The question here is which of 12 crystals that contain zirconium reaches a band gap of 3.54 eV, give or take 0.10 eV. We calculated the band gap one candidate at a time, using PBEsol in SIESTA. The geometries were relaxed first, using PBE, and then kept fixed for these calculations. For every candidate the mean atomic mass is already known, and we list it here.

| candidate | structure | mean atomic mass (u) |
|---|---|---|
| ZrHfCN | P3m1 | 74 |
| ZrN | rock salt | 53 |
| ZrWN2 | P-6m2 | 76 |
| Zr3TiZnAl3 | Pm | 58 |
| ZrHfSnO6 | P3m1 | 54 |
| Sr2ZrTiO6 | I4/m | 41 |
| NaZr2BiO6 | P4mm | 51 |
| Zr6TiGeO16 | C2 | 38 |
| Zr4GaIn | P-6m2 | 92 |
| Zr4SeS7 | R3m | 56 |
| Sr4Zr3SnO12 | P4/m | 47 |
| ZrHf2Si4SnO16 | Immm | 39 |

To pick candidates, we used a trend from earlier results for crystals that contain zirconium. There, a higher mean atomic mass mostly comes with a smaller band gap.

For Zr3TiZnAl3, our first candidate, we get a band gap of 0.00 eV. Since this is too low, the next candidate should have a lower mean atomic mass. We chose Zr6TiGeO16 (38 u) and got 3.47 eV. So this is the crystal we were looking for.